### Matching a target band gap among crystals of space group Pm

The aim is to find, among 14 crystals of space group Pm, one with a band gap of 0.5 eV, give or take 0.1 eV. Candidates are calculated one by one with HSEsol in VASP. For the record, PBE was used to relax the crystal structures before these values were calculated. Each candidate's mean atomic mass is already available. Here they are.

| candidate | mean atomic mass (u) |
|---|---|
| TiSiC2 | 25 |
| Zr3Si3N8 | 34 |
| Hf3Si3N8 | 52 |
| AlGa2BiN4 | 54 |
| ZrHfTi2O8 | 41 |
| YAlGa2N4 | 39 |
| MgZn2CdSn2O8 | 45 |
| HfSiC2 | 58 |
| AlGa5As5P | 65 |
| Ti3Si3N8 | 24 |
| Cu2H2SO | 30 |
| Sb4Te4SeS | 111 |
| Al4SbAsP2 | 46 |
| ScGaSb2Te5Se | 108 |

Among crystals of space group Pm, a higher mean atomic mass has mostly gone with a smaller band gap in earlier results. That is used here to pick candidates. First up is HfSiC2, which gives 1.0 eV. That is too high, so a crystal with a higher mean atomic mass is next: AlGa5As5P, whose mean atomic mass is 65 u. It gives 1.4 eV. Here the rule of thumb fails: AlGa5As5P lands further from the target. Mean atomic mass is clearly only part of the picture. The search continues. Since the value exceeds the target, a candidate with a higher mean atomic mass is chosen, namely ScGaSb2Te5Se (108 u). The calculation yields 1.1 eV. The result is above the target. Moving to a higher mean atomic mass, we try Sb4Te4SeS (111 u), which gives 0.6 eV. This is the crystal we were looking for, found after four runs.